## Locating the strain along [100] under uniaxial stress at which MnZn2Te3 (Imm2) reaches a set uniaxial stress

The aim is to find the strain along [100] under uniaxial stress at which MnZn2Te3 (Imm2) has a uniaxial stress of 0.77 GPa, to within 0.08 GPa. Calculations use PBE in the unnamed plane-wave code. The available runs cover -1.6, -0.8, +0.8 and +1.6 % and no other settings.

The first run, at +0.8 %, gives 0.38 GPa. The current result is too low, and more stretching needs more tensile stress. The search accordingly continues with +1.6 % and obtains 0.75 GPa. This is within the tolerance, so the search stops here.